# Which of the crystals of space group C2/c has the wanted maximum zone-centre phonon frequency without LO shift

The search covers 11 crystals of space group C2/c and seeks a maximum zone-centre phonon frequency without LO shift of 465.9 cm⁻¹, within 10.0 cm⁻¹. Each step is one PBEsol calculation in the unnamed plane-wave code. Known volumes per atom of the candidates, from earlier calculations:

```
candidate  volume per atom (Å³)
LaTaO4                     13.5
LuTaO4                     11.7
AsO2                       10.5
Sr2ScTaO6                  12.9
VAg3O4                     14.0
BiO2                       14.1
Sr3Si2Sb4                  31.6
TaAlO4                      9.4
Sr3Si2As4                  26.3
SbO2                       12.8
Ta2O5                      12.0
```

Earlier results for crystals of space group C2/c show that those with a larger volume per atom mostly have a lower maximum zone-centre phonon frequency without LO shift. This guides the choice. Starting with SbO2, the calculation gives 756.4 cm⁻¹. The value exceeds the target, so the choice moves to a larger volume per atom. Sr3Si2As4 (26.3 Å³) gives 463.5 cm⁻¹. This is the crystal sought, and the search stops here after two runs.